Finding the pressure that gives Al7As2P3N2 (Cm) a chosen volume per atom

The question is which pressure brings the volume per atom of Al7As2P3N2 (Cm) to 16.37 Å³, within 0.04 Å³. Runs with PET-MAD-S 1.6+D3(BJ) in UPET are used to find it. The available runs cover the settings 0, 1.5, 3 and 6 GPa. No other setting can be run.

The search begins at 0 GPa, which gives 17.29 Å³.

The value obtained so far was too high. It is known that pressure lowers the volume per atom. The next run therefore used 1.5 GPa, on the side this points to. It gave 17.04 Å³.

A linear estimate from the last two results points to about 5.5 GPa. The run at 6 GPa, the closest available setting, gives 16.39 Å³.

The result meets the target of 16.37 Å³ within the tolerance. No further run is needed, and the search ends after three runs.

For reference, the following table gathers the runs in their original order.

| pressure (GPa) | volume per atom (Å³) |
|---|---|
| 0 | 17.29 |
| 1.5 | 17.04 |
| 6 | 16.39 |